Screening films that contain zirconium for a target density of states near the Fermi level

Of 12 films that contain zirconium, the aim was to identify one with a density of states near the Fermi level of 0.493 states/eV per atom, to within 0.030 states/eV per atom. The density of states near the Fermi level was obtained with PBEsol in the unnamed code, candidate by candidate. Values of the mean nearest-neighbour distance for all candidates came from earlier calculations and are shown below.

| candidate | crystal structure | film | mean nearest-neighbour distance (Å) |
|---|---|---|---|
| ZrTiSi2(010) | Pmc2_1 | 15.4 Å | 2.5124 |
| Zr2HfB6(10-11) | – | 13 Å, Hf at the surface | 2.0224 |
| Zr3Hf2N5(100) | C2/m | 4.6 Å | 2.0616 |
| ZrHf4C5(110) | C2/m | 6.2 Å | 2.1201 |
| ZrRuAs(10-10) | P-62m | 22.7 Å | 2.5772 |
| ZrTiNbN3(11-20) | P3m1 | 9.3 Å | 2.0778 |
| Zr2Cu(001) | I4/mmm | 22.1 Å | 2.8048 |
| Zr2HfN3(10-10) | P-3m1 | 8.3 Å | 2.1397 |
| ZrS(10-10) | – | 12 Å, S at the surface | 2.5589 |
| Zr2SiC(010) | Pmc2_1 | 10.1 Å | 2.3290 |
| ZrTa2C3(100) | P2_1/m | 16.6 Å | 2.1795 |
| Zr2S(11-20) | CdI2 type | 3.5 Å | 2.5553 |

For films that contain zirconium, a larger mean nearest-neighbour distance had mostly coincided with a higher density of states near the Fermi level in earlier results, so candidates were selected with this in mind.

Starting with Zr2HfB6(10-11), the density of states near the Fermi level was found to be 0.210 states/eV per atom.

This was too low, so a crystal with a larger mean nearest-neighbour distance was tried next: ZrTa2C3(100), with a mean nearest-neighbour distance of 2.1795 Å. It gave 0.302 states/eV per atom.

A linear estimate from the last two results put the target near a mean nearest-neighbour distance of 2.5057 Å. The closest remaining candidate was ZrTiSi2(010) (2.5124 Å), which gave 0.628 states/eV per atom.

The last two results, joined by a straight line, pointed to a mean nearest-neighbour distance of about 2.3745 Å. The nearest remaining candidate, Zr2SiC(010) with 2.3290 Å, gave 0.473 states/eV per atom.

This was the crystal that had been sought, and the search ended there.